## Finding the pressure that gives AuSi4 (Ccce) the wanted volume per atom

Goal: the pressure that brings the volume per atom of AuSi4 (Ccce) to 15.697 Å³, within 0.060 Å³. Each run is a calculation with PET-OMat-S in UPET. For reference, the settings that can be run are 0, 2.5, 5 and 10 GPa. Values in between cannot be computed directly.

The first run, at 0 GPa, gives 16.447 Å³. So far the result is too high. It is known that pressure lowers the volume per atom. That points to 5 GPa as the next setting, and it gives 15.737 Å³. The target of 15.697 Å³ is now met within the tolerance, so the search ends after two runs.